### Searching crystals of space group I-42m that contain phosphorus for a wanted lattice parameter a

Here we search among crystals. There are 10 crystals of space group I-42m that contain phosphorus to choose from. We want a lattice parameter a of 5.16 Å (within 0.02 Å). Each calculation uses GPAW 26.7.0 with PBEsol and covers one candidate. We already know the mean atomic mass for every candidate. Here it is:

| candidate | mean atomic mass (u) |
|---|---|
| Al4Sb2AsP | 57.17 |
| In4SbAs2P | 95.23 |
| Al4As3P | 45.46 |
| Al4Sb3P | 63.02 |
| NiSi3P4 | 33.36 |
| AlIn3P4 | 61.92 |
| KAg2PS4 | 51.76 |
| In4AsP3 | 78.39 |
| LiAg2PS4 | 47.74 |
| NaAg2PS4 | 49.74 |

In earlier results for crystals of space group I-42m that contain phosphorus, mean atomic mass and lattice parameter a mostly rise together. So we pick candidates by their mean atomic mass.

The first candidate is AlIn3P4. Its lattice parameter a comes out at 5.77 Å. Since the value exceeds the target, the next candidate should have a lower mean atomic mass. This is NiSi3P4, at 33.36 u, which yields 5.17 Å. This crystal meets the target, 5.16 Å, and we stop after two runs.